This search covers 10 crystals that contain selenium. The target is a density of 6.84 g/cm³, with a tolerance of 0.10 g/cm³, and I calculate the candidates singly with rev-vdW-DF2 in VASP. The candidates are listed below with their known values of mean atomic mass.

<table>
<tr><th>candidate</th><th>mean atomic mass (u)</th></tr>
<tr><td>GeSe (Ibam)</td><td>75.8</td></tr>
<tr><td>PtSn4Se10 (P-3m1)</td><td>97.3</td></tr>
<tr><td>CdSe (NiAs type)</td><td>95.7</td></tr>
<tr><td>WMoSeS3 (R3m)</td><td>75.8</td></tr>
<tr><td>Bi4Sb2Se3 (P-3m1)</td><td>146.3</td></tr>
<tr><td>ReSeS (R3m)</td><td>99.1</td></tr>
<tr><td>SnSe (NiAs type)</td><td>98.8</td></tr>
<tr><td>VMoTeSe3 (P3m1)</td><td>85.2</td></tr>
<tr><td>GeSnSb8Se14 (P2/m)</td><td>94.6</td></tr>
<tr><td>Ga4TeSe3 (P-3m1)</td><td>80.4</td></tr>
</table>

To choose the next candidate, I relied on earlier results for crystals that contain selenium: in these, a higher mean atomic mass mostly comes with a higher density.

Starting with VMoTeSe3, I get 6.63 g/cm³ for the density. The value is below the target. I therefore chose GeSnSb8Se14, with its higher mean atomic mass of 94.6 u, and got 5.91 g/cm³. The result for GeSnSb8Se14 moved away from the target, against the rule of thumb, so the mean atomic mass is not all that counts. I continue the search. Since the result is too low, I moved to ReSeS, whose mean atomic mass is higher at 99.1 u. The result is 8.79 g/cm³. Drawing a straight line through the two latest results suggests a mean atomic mass of roughly 96.1 u. The closest remaining crystal is CdSe, at 95.7 u, which yields 6.77 g/cm³. I therefore ended the search here, since this is the crystal I set out to find.